**Screening crystals that contain fluorine for a chosen minimum direct gap**

Let us find, among 9 crystals that contain fluorine, one whose minimum direct gap is 1.7 eV within 0.2 eV. We calculate the candidates one by one with PBE0@PBE in GPAW 26.7.0. The structures used here were relaxed beforehand with rev-vdW-DF2.

The table below gives the mean atomic mass of each candidate, which is known beforehand.

\begin{tabular}{lr}
\hline
candidate & mean atomic mass (u) \\
\hline
Ge2NF (Aem2) & 44.57 \\
Sn2AsF (Pmn2\_1) & 82.83 \\
Sn4AsClF4 (Cm) & 66.12 \\
GeF2 (rutile) & 36.88 \\
Ge2AsF (Pmn2\_1) & 59.79 \\
ZrSnF6 (P2/c) & 40.49 \\
BaSnF4 (P4/nmm) & 55.34 \\
GeF2 (P2\_12\_12\_1) & 36.88 \\
GeF2 (Pnma) & 36.88 \\
\hline
\end{tabular}

To choose the next candidate, we use a trend from earlier results for crystals that contain fluorine: where the mean atomic mass is higher, the minimum direct gap is mostly smaller.

1. Starting with GeF2 (rutile), we get 4.9 eV.
2. Since the result exceeds the target, the next candidate has a higher mean atomic mass. This is Ge2AsF (59.79 u), which gives 2.1 eV.
3. Using a linear estimate through the last two points, we aim for a mean atomic mass of about 63.06 u. That leads us to Sn4AsClF4, with 66.12 u, and the result is 1.7 eV.

This crystal fits the target, and the search is done.